This part concerns Cu2IN (I-4m2). Using LDA calculations in GPAW, I search for the pressure at which its lattice parameter a is 3.546 Å, give or take 0.003 Å. I have set up calculations at 0, 2, 4, 6 and 8 GPa only. Settings between these values are not possible.

At 2 GPa I get 3.524 Å. The value so far was too low. Since pressure usually shortens the lattice parameters, I moved to 0 GPa, on the side this points to, and obtained 3.544 Å. That is close enough to the target of 3.546 Å, and the search ends here.